Finding the biaxial strain in the (001) plane that gives ScAl2GaN4 (P-42m) a chosen minimum direct gap

The goal here is to find the biaxial strain in the (001) plane at which ScAl2GaN4 (P-42m) has a minimum direct gap of 3.42 eV, within 0.01 eV. We answer this with PBEsol, using VASP. Keep in mind that the settings are fixed in advance. Only -1.6, -0.8, 0, +0.8 and +1.6 % can be used.

A first calculation at 0 % yields 3.35 eV.

This is too low, and a single run does not show which way to go. So a second run is made at +1.6 %. It gives 3.22 eV.

The last two runs define a straight line, which crosses the target at about -0.86 %. At -0.8 %, the nearest available setting, the result is 3.42 eV.

This meets the tolerance, and the search finishes.